The task is to locate the thickness of a film with (110) faces at which InAs (zinc blende) reaches an ionisation energy of 4.867 eV, with a tolerance of 0.002 eV. Calculations were done with WC in PySCF. Prior to the calculations, each structure was relaxed with PBE. Runs are available only at 6.6, 8.7, 10.9 and 13.1 Å.

First, at 6.6 Å: 4.949 eV.
Too high at the extreme setting means every candidate left lies on one side of it. The next run uses 10.9 Å and returns 4.866 eV.
That is within tolerance of the target, so the search stops here.